# Screening crystals of three elements by band gap

We look for a band gap of 5.32 eV, within 0.20 eV, among 15 crystals of three elements. The candidates are calculated one after the other with r2SCAN, run in GPAW 26.7.0. These results rest on structures relaxed with LDA, which is another method than the one used here.

The table below gives the mean atomic mass of each candidate, which is known in advance.

```
candidate,structure,mean atomic mass (u)
BaCuP,P6_3/mmc,77.3
Be2CuAs2,P-3m1,46.3
NiMoSi,half-Heusler,60.9
NbV2B3,I4/mmm,37.9
NiCuRh2,Cm,82.0
Al3As2P,P3m1,43.6
Li5AgCl6,C2/m,29.6
Si2Ge9Sn,Cm,69.0
GaInP2,Pmn2_1,61.6
NaGaF4,R-3m,28.1
CsHF2,I4/mcm,43.0
TaVF,Cm,83.6
CaBe2As2,P-3m1,41.6
ZrPtSi2,Pmma,85.6
CuScO2,P6_3/mmc,35.1
```

Among crystals of three elements, a higher mean atomic mass has mostly gone with a smaller band gap in earlier results. This helps us decide which candidate to try. We begin with CaBe2As2. Its band gap comes out as 0.92 eV. Too low. To bring the value up, we move to a lower mean atomic mass. The next candidate is NaGaF4 with 28.1 u, and it gives 5.37 eV. The result lies within the tolerance, so we have found the crystal we wanted after two runs.